Find the pressure for which the mean nearest-neighbour distance of MgSiN2 (I-42d) equals 1.8423 Å, within 0.0010 Å. The calculations use SevenNet-l3i5 and run in SevenNet. The runs can be done at 0, 2.5, 5 and 7.5 GPa. No other settings are possible.

Start with 0 GPa. The calculation returns 1.8496 Å. The value so far is too high. We know that pressure usually brings the atoms closer together. So the next setting is 2.5 GPa, on the side this points to. It gives 1.8421 Å. The target of 1.8423 Å is reached within the tolerance. The search ends after two runs.